**Tuning the density of AlCoRu (Cmcm) by biaxial strain in the (001) plane**

The question is at which biaxial strain in the (001) plane the density of AlCoRu (Cmcm) reaches 8.27 g/cm³, within 0.02 g/cm³. We answer it with PBEsol calculations in VASP. In this protocol, the allowed settings are fixed to 0, +1, +2 and +3 %. Intermediate settings cannot be run.

We begin with +1 %, which yields 8.17 g/cm³.

Known from physics: stretching a crystal usually lowers its density. With the current value too low, the search moves to 0 % and obtains 8.28 g/cm³. That is close enough to the target, and no further run is needed.